## Finding the pressure at which ScN (rock salt) reaches a target Debye temperature

We determine at what pressure the Debye temperature of ScN (rock salt) comes to 912 K within a tolerance of 1 K. The calculations are carried out with PBEsol in Quantum ESPRESSO. Only the settings 0, 1.5, 3 and 6 GPa are admissible in the runs, which means that the search proceeds over these values alone.

We begin at 3 GPa, where the calculation yields 922 K.

The first value is above the target, and to learn which direction to take, we perform a second run at 1.5 GPa, where the result is 915 K.

The change moved the value toward the target without reaching it. The next run is therefore made further on, at 0 GPa, and yields 908 K.

Since 0 GPa and 1.5 GPa are adjacent settings whose results bracket the target of 912 K, and neither result falls within the tolerance, the search closes without success. The best available choice is 1.5 GPa, at 915 K, and the straight line joining the two results meets the target at about 0.9 GPa.